Among 11 crystals that contain sulfur, one was sought with a minimum direct gap of 1.82 eV, within 0.07 eV. The PBEsol+D3 calculations, run in GPAW, took one candidate at a time. The table below shows the mean nearest-neighbour distance for every candidate, taken from earlier calculations.

| candidate | mean nearest-neighbour distance (Å) |
|---|---|
| AlBiS3 (R3c) | 2.45 |
| ZnS (wurtzite) | 2.30 |
| SnSeS (P3m1) | 2.62 |
| MgCdS2 (P-4m2) | 2.44 |
| GaInS2 (P-6m2) | 2.42 |
| Cd2SeS (P-6m2) | 2.73 |
| Bi2S3 (R-3m) | 2.76 |
| Na3PS4 (I-43m) | 2.34 |
| Ga4Se3S (P3m1) | 2.42 |
| Ga2SeS (P6_3mc) | 2.40 |
| LiGaS2 (R3m) | 2.38 |

The choice of candidates drew on a pattern seen earlier in crystals that contain sulfur: where the mean nearest-neighbour distance was larger, the minimum direct gap was mostly smaller. The first candidate was SnSeS, with a minimum direct gap of 1.17 eV. With the result too low, the next pick was AlBiS3, whose mean nearest-neighbour distance was smaller at 2.45 Å. It gave 1.77 eV. With that result, the search had found its crystal after two runs.